### Finding the pressure at which TiO2 (I4_1/amd) reaches a target lattice thermal conductivity at 300 K

The aim of this numerical experiment is to find the pressure at which the lattice thermal conductivity at 300 K of TiO2 (I4_1/amd) reaches 10.0 W/(m K), within 0.1 W/(m K), using PBEsol calculations in VASP. Runs are available at 0, 1.5, 3 and 4.5 GPa and at no other setting.

Starting at 3 GPa, we obtain 10.4 W/(m K). Because the value is too high and the direction of the change is not yet known, a second calculation is carried out at 4.5 GPa, giving 10.8 W/(m K).

From a straight line through the last two points, the target should lie at about 1.5 GPa. The closest setting that can be used is 1.5 GPa, which yields 10.0 W/(m K). With this value inside the tolerance, the search is complete after three runs.

Below, the runs are listed one by one in the order in which they were made.

| pressure (GPa) | lattice thermal conductivity at 300 K (W/(m K)) |
|---|---|
| 3 | 10.4 |
| 4.5 | 10.8 |
| 1.5 | 10.0 |